We search 10 crystals that contain aluminium for a minimum direct gap of 5.560 eV, within 0.200 eV. Each candidate is calculated in turn with PBEsol in VASP. These calculations start from structures relaxed beforehand with PBE.

The table below gives the known mean atomic mass of each candidate.

```
candidate,structure,mean atomic mass (u)
YAlN2,R3m,36
Y2AlBiO6,Fm-3m,51
AlPO4,P3_121,20
Al2SiO5,Cmcm,20
AlBiO4,P3_121,50
AlSbO4,P3_121,35
AlAsO4,P3_121,28
Al2GaInN4,P3m1,37
Al2GaIn2P5,R3m,51
ScAlN2,P3m1,25
```

Among crystals that contain aluminium, earlier results link a higher mean atomic mass to a smaller minimum direct gap in most cases. This guides the search.

For Al2GaIn2P5, the first candidate, the minimum direct gap is 0.916 eV. The result is too low. We turn to a lower mean atomic mass and choose AlPO4 (20 u). It yields 5.577 eV. This is the crystal that was sought.